The density is calculated with PBEsol in the unnamed code for one candidate at a time, until one of 9 crystals that contain oxygen gives 9.20 g/cm³ within 0.20 g/cm³. The candidates are listed with their known mean atomic mass.

```
candidate           mean atomic mass (u)
AlRuBi2O6 (P4/mmm)                 64.20
HfTiO4 (I4_1/a)                    48.39
SrTiO3 (R3c)                       36.70
YScTa2O8 (C2)                      51.98
Ba2ZrNbO6 (P4/mmm)                 55.48
Cu2SnO3 (Imm2)                     48.97
Mg3ZnSi2O8 (R-3m)                  23.03
ZrHfGe2O6 (Pmm2)                   51.10
DyTaO4 (P2/c)                      67.91
```

For crystals that contain oxygen, earlier calculations indicate that the density is mostly higher where the mean atomic mass is higher. Candidates are selected with this in mind. The first candidate is Cu2SnO3, with a density of 6.33 g/cm³. This is too low, so a crystal with a higher mean atomic mass is taken next: DyTaO4, with 67.91 u. It gives 9.28 g/cm³. This matches 9.20 g/cm³ within the tolerance, so the search is concluded with this crystal.